# Screening films that contain tin by ionisation energy

Target: an ionisation energy of 3.0 eV, within 0.2 eV. The candidates are 14 films that contain tin. We run HSE06@PBE calculations in GPAW 26.7.0, one crystal after another. The geometries come from an earlier relaxation with PBEsol. The table below shows the band gap for each candidate. These values come from earlier calculations.

```
candidate,crystal structure,film,band gap (eV)
Si3Sn(11-20),R3m,"6.0 Å, H-capped",2.08
SrCaSn(010),Pnma,10.3 Å,0.55
SnSe2(110),I-42d,8.2 Å,2.01
SnO2(001),rutile,9.6 Å,2.25
SiSn(110),zinc blende,"8.5 Å, H-capped",1.76
Ge2SnTe2Se(11-20),P3m1,6.3 Å,0.63
SnF2(111),fluorite,13.4 Å,4.56
Li2SnN2(10-11),P-3m1,5.0 Å,2.12
Ge4Sn2Te3Se3(010),Cm,18.8 Å,0.57
GeSnO4(010),Cmmm,16.4 Å,2.43
Ge2SnC3(010),Imm2,"10.0 Å, H-capped",2.78
Sn2PbO3(010),P2_1/m,5.9 Å,1.62
Si3GeSn2(100),Imm2,"8.2 Å, H-capped",1.51
Sn2PbSe3(001),–,"9 Å, Sn at the surface",0.64
```

The choice is guided by earlier results for films that contain tin. They show that a larger band gap mostly comes with a higher ionisation energy. We start with SnSe2(110). The result is 6.5 eV. Above target. The next choice is Ge4Sn2Te3Se3(010), with a smaller band gap of 0.57 eV. Its result is 4.6 eV. Too high. We move to a smaller band gap and try SrCaSn(010) (0.55 eV). The result is 3.1 eV. This crystal meets the target of 3.0 eV within the tolerance. We stop here, after three runs.